Searching crystals that contain iron for a given band gap

Among 9 crystals that contain iron, the search looks for one with a band gap of 3.686 eV (within 0.050 eV). Each candidate is calculated separately with HSE06 in VASP 6.6.1. The crystal structures had been relaxed with PBE before these calculations were made.

The table below lists the mean atomic mass of each candidate, which was known before the search began.

<table>
<tr><th>candidate</th><th>structure</th><th>mean atomic mass (u)</th></tr>
<tr><td>LaFe2BiO6</td><td>R3</td><td>56</td></tr>
<tr><td>ScFeBi2O6</td><td>R3</td><td>61</td></tr>
<tr><td>Li4MnFe3As4O16</td><td>Pm</td><td>29</td></tr>
<tr><td>KFeTe2</td><td>C2/c</td><td>88</td></tr>
<tr><td>Sr2FeH6</td><td>Fm-3m</td><td>26</td></tr>
<tr><td>LiFeAsO4</td><td>Pnma</td><td>29</td></tr>
<tr><td>LiFePO4</td><td>I-4</td><td>23</td></tr>
<tr><td>Li4Mn3FeAs4O16</td><td>Pm</td><td>29</td></tr>
<tr><td>Li2MnFeAs2O8</td><td>Pmc2_1</td><td>29</td></tr>
</table>

Within crystals that contain iron, previous results show an opposite trend between the two properties: as the mean atomic mass increases, the band gap mostly decreases. The next candidate is chosen with this in mind.

1. For the first candidate, ScFeBi2O6, the calculation gives 3.321 eV.
2. To bring the result up, the search picks a crystal with a lower mean atomic mass: Li4MnFe3As4O16 (29 u). It gives 2.438 eV.
3. With Li4MnFe3As4O16, the result went the wrong way. This shows that the mean atomic mass is not the only factor, and the search continues from here. To bring the result up, the search picks a crystal with a lower mean atomic mass: LiFePO4 (23 u). It gives 3.708 eV.

This is the crystal that was looked for, found after three runs.